At which volume per atom does the pressure of HgTe (rock salt) come to 10 GPa, within 1 GPa? We determine this with PBE+D3(BJ) in VASP 6.6.1. Only the settings 24.235, 25.061, 25.887, 27.539, 29.136, 29.192, 30.293 and 32.157 Å³ are open to calculation.

At 30.293 Å³, the first run yields -4 GPa.

So far the result is too low, and a smaller volume means a higher pressure. The search therefore continues with 27.539 Å³ and obtains 0 GPa.

Continuing in the same direction, we calculate at 25.887 Å³ and get 4 GPa.

A straight line through the last two runs reaches the target at about 23.409 Å³. The nearest available setting is 24.235 Å³, and it gives 10 GPa.

The value falls within the tolerance, and the search concludes here.